**Among films with (110) faces: a crystal with a target electron affinity**

For 12 films with (110) faces, an electron affinity of 4.0 eV is sought, within 0.1 eV. One candidate at a time is calculated, using HSE06@PBE in GPAW 26.7.0. Relaxation of the structures was done beforehand, with PBEsol. Earlier work provides band gap for each candidate, as listed in the following table.

```
candidate,crystal structure,film,band gap (eV)
Li2GeO3(110),Cmc2_1,9.5 Å,5.3
MgSiAs2(110),I-42d,8.4 Å,1.5
SrF2(110),fluorite,4.1 Å,7.9
Ga5As2P3(110),–,"10 Å, As at the surface",1.4
Cd5S3O2(110),–,"10 Å, O at the surface",1.6
MgO(110),rock salt,10.4 Å,3.7
ZnSe(110),zinc blende,4.0 Å,3.4
BeSe(110),zinc blende,7.3 Å,3.4
ZnCl2(110),I-42d,9.7 Å,5.3
C(110),diamond,"15.1 Å, H-capped",2.7
KCl(110),–,"9 Å, K at the surface",5.7
NaF(110),rock salt,6.6 Å,6.9
```

Among films with (110) faces, a larger band gap has mostly been found together with a smaller electron affinity. The choice of candidates is guided by this.

First, KCl(110) is calculated. The result is 1.2 eV.

The result is too low. A smaller band gap is therefore sought. Ga5As2P3(110) is chosen (1.4 eV), and it gives 4.0 eV.

With this crystal, the search is complete after two runs.